Goal: find which of 12 crystals of space group P3m1 comes to a longitudinal speed of sound of 7.450 km/s, within 0.200 km/s. I ran PET-MAD-S 1.6 in UPET, one candidate after another.

For each candidate, the volume per atom from earlier calculations is as follows.

| candidate | volume per atom (Å³) |
|---|---|
| SnPb2TeS2 | 28.66 |
| SiSnPb | 31.56 |
| Ga6Sb3AsP2 | 24.87 |
| Al2BAsP2 | 18.32 |
| Ti3Mo3C2N4 | 10.13 |
| GeSn2Pb3 | 36.43 |
| Al2GaSbAs2 | 25.00 |
| Al2InP3 | 22.19 |
| MgBeCd2Te4 | 31.64 |
| Zn5HgTe3S3 | 25.05 |
| Al2InAs3 | 24.68 |
| LuCuHgAs2 | 21.86 |

The choice follows a trend seen earlier among crystals of space group P3m1, where a larger volume per atom mostly goes with a lower longitudinal speed of sound.

For LuCuHgAs2, the first one I calculated, the longitudinal speed of sound is 3.404 km/s. Since the result is below the target, I picked Ti3Mo3C2N4, with a smaller volume per atom of 10.13 Å³. Its result is 8.582 km/s. Above the target, so I went to a larger volume per atom. Al2BAsP2 (18.32 Å³) gives 7.551 km/s. That matches the target of 7.450 km/s within the tolerance, so this crystal is the one, found after three runs.